Runs with PBE in VASP 6.6.1 were used to locate the biaxial strain in the (001) plane at which the volume per atom of Cs3RbCl4 (Cmmm) equals 35.4 Å³ to within 0.1 Å³. Only -1, 0, +1 and +2 % are available as settings for the runs.

The first run is at 0 % and gives 35.9 Å³.

So far the value is too high. The next setting follows from the fact that stretching a crystal usually gives it more volume, which points to -1 %. Its result is 35.3 Å³.

The value is acceptably close to 35.4 Å³, so no further runs are needed.